For V6SnSb (Pm-3), we seek the biaxial strain in the (110) plane at which the volume per atom comes to 15.29 Å³ within 0.03 Å³, using PET-OMat-S calculations in UPET. Calculations are available only at -2, -1, 0, +1 and +2 %, so the answer must be chosen from these settings.

The search begins at 0 % with a value of 15.16 Å³. Because stretching a crystal usually gives it more volume, a value that is too low calls for a move to +1 %. That setting gives 15.29 Å³. The result is within the tolerance, which ends the search after two runs.